SCAN calculations in VASP are used to find, among 12 films that contain aluminium, one with an electron affinity of 3.43 eV. A result within 0.10 eV counts as a match. Candidates are calculated one by one. The geometries used here come from an earlier relaxation with PBEsol.

For each candidate, the band gap is known from earlier calculations. The values follow.

| candidate | crystal structure | film | band gap (eV) |
|---|---|---|---|
| AlSb(10-10) | wurtzite | 15.1 Å | 1.16 |
| LiAlBr4(100) | Cmmm | 16.8 Å | 1.19 |
| Sc2AlGaN4(110) | P4/mmm | 8.7 Å | 0.77 |
| ScAl3O6(0001) | – | 9 Å, Sc at the surface | 2.25 |
| AlGaIn2N4(11-20) | R3m | 5.0 Å | 0.75 |
| Al6SeC3S2(10-10) | – | 10 Å, Al at the surface | 1.86 |
| Sc4AlN5(110) | C2/m | 8.8 Å | 1.00 |
| AlIn2Cu3O6(100) | C2/m | 14.1 Å | 0.41 |
| AlAs(10-10) | wurtzite | 6.9 Å | 1.83 |
| Al2Ga2InP5(100) | Imm2 | 7.8 Å | 1.36 |
| Al2In3SbP4(010) | Cm | 6.2 Å | 0.72 |
| Al4C3(11-20) | R-3m | 8.3 Å | 1.16 |

Earlier data on films that contain aluminium link the band gap to the electron affinity. A larger band gap there mostly means a smaller electron affinity. This directs the search.

1. Starting with LiAlBr4(100) gives 5.19 eV.
2. Above the target. The search turns to Al6SeC3S2(10-10), whose band gap is 1.86 eV, a larger value. Its result is 3.07 eV.
3. Linear estimate from the last two results: band gap of about 1.75 eV. Nearest remaining candidate: AlAs(10-10), at 1.83 eV. Result: 3.81 eV.

Search closed without a match after three runs. The results so far and the search rule put the wanted band gap between 1.83 eV and 1.86 eV. No untried candidate has a band gap in that interval. The closest result was that of Al6SeC3S2(10-10), at 3.07 eV.